# Screening crystals of four elements for a target shear modulus

Among 12 crystals of four elements, which one has a shear modulus of 95.22 GPa, to within 4.00 GPa? Candidates are calculated one after the other with MACE-MPA-0+D3(BJ) in MACE.

The mean nearest-neighbour distance of each candidate is known from earlier calculations and is listed below.

```
candidate           mean nearest-neighbour distance (Å)
AlSiCN (P3m1)                                     1.846
Ba2YBiO6 (P4/mmm)                                 2.309
GaIn3As3P (Amm2)                                  2.546
Zr2HfTiO8 (C222)                                  2.027
Ga2In3As3P2 (R3m)                                 2.493
Ca2ZrPbO6 (P4/mmm)                                2.247
InCdSbS (R3m)                                     2.620
ScTiTaO6 (P4_2nm)                                 1.983
LiGa2AgSe4 (I-4)                                  2.461
ScGaIn2As4 (P3m1)                                 2.578
LaScAl2O6 (R3)                                    1.966
AgBiAsI (R3m)                                     2.887
```

The selection of candidates is guided by earlier results for crystals of four elements, in which a larger mean nearest-neighbour distance mostly goes with a lower shear modulus. The first calculation is carried out for LiGa2AgSe4 and yields a shear modulus of 15.29 GPa. Since the result falls short of the target, the next candidate should have a smaller mean nearest-neighbour distance. AlSiCN, at 1.846 Å, is selected and yields 133.09 GPa. Fitting a straight line to the last two points gives a mean nearest-neighbour distance of roughly 2.044 Å for the target. Among the candidates left, Zr2HfTiO8, with 2.027 Å, is closest. Its result is 39.45 GPa. On a linear estimate from the last two results, the target corresponds to a mean nearest-neighbour distance of about 1.919 Å. The candidate nearest to this is LaScAl2O6, at 1.966 Å, and the calculation gives 108.24 GPa. Since the result exceeds the target, the next candidate should have a larger mean nearest-neighbour distance. ScTiTaO6, at 1.983 Å, is selected and yields 95.20 GPa. With this result the search is complete after five runs. The crystal matches 95.22 GPa within the tolerance.